The question here is which of 13 crystals of two elements has a maximum zone-centre phonon frequency without LO shift of 195 cm⁻¹, to within 20 cm⁻¹. We calculate the maximum zone-centre phonon frequency without LO shift for one candidate at a time with rev-vdW-DF2 in VASP.

Earlier calculations provide the volume per atom for every candidate, shown here.

\begin{tabular}{lrr}
\hline
candidate & structure & volume per atom (Å³) \\
\hline
NiBr2 & CdI2 type & 23.18 \\
Li2S & antifluorite & 15.39 \\
SnI4 & P-43m & 44.74 \\
HgBr2 & P4\_2/nmc & 33.24 \\
ZnTe & R-3m & 28.08 \\
GaN & P-6m2 & 13.64 \\
SnSe & P4/nmm & 27.49 \\
NiPd3 & Cu3Au type & 13.99 \\
TaN & NiAs type & 10.65 \\
NiO & P4/nmm & 10.36 \\
PdPb2 & I4/mmm & 24.45 \\
HfN & rock salt & 11.51 \\
PbSe & rock salt & 29.35 \\
\hline
\end{tabular}

In earlier work on crystals of two elements, the maximum zone-centre phonon frequency without LO shift has generally been lower where the volume per atom is larger, so we pick candidates with that in mind.

The first candidate is HgBr2, and its maximum zone-centre phonon frequency without LO shift comes out as 161 cm⁻¹. The result is too low. Choosing a smaller volume per atom, we take PbSe, whose volume per atom is 29.35 Å³, and get 48 cm⁻¹. The result for PbSe has moved away from the target, against the rule of thumb, so the volume per atom is clearly not all that counts. The search continues. Since the value is too low, a crystal with a smaller volume per atom comes next. That is NiBr2, at 23.18 Å³, and it yields 201 cm⁻¹. That makes this the crystal we were after, and the search is complete.